Using PBEsol in Quantum ESPRESSO 7.5, we calculate the maximum atomic spin moment of 8 crystals of space group Pm that contain oxygen one by one until a value of 2.57 μB, within 0.08 μB, is found.

Earlier calculations give the volume per atom for every candidate, as listed in the following table.

| candidate | volume per atom (Å³) |
|---|---|
| HfTiWMoO8 | 11.33 |
| NbVIr2O8 | 10.68 |
| Mg2Cd3Co3O8 | 12.99 |
| ZrTiNb2O8 | 10.58 |
| Ta2NbVO8 | 11.32 |
| Mn4S5O3 | 14.15 |
| NbVRu2O8 | 10.55 |
| ZrHfTiNbO8 | 10.90 |

Among crystals of space group Pm that contain oxygen, a larger volume per atom mostly goes with a larger maximum atomic spin moment, according to earlier results. The search uses this trend.

NbVRu2O8 is calculated first and gives a maximum atomic spin moment of 0.69 μB. Since the result falls short of the target, the next candidate has a larger volume per atom. This is Mg2Cd3Co3O8 (12.99 Å³), which gives 2.40 μB. Being below the target, the result calls for a larger volume per atom. The next candidate, Mn4S5O3 at 14.15 Å³, gives 2.53 μB. This crystal meets the target, and no further candidates are examined.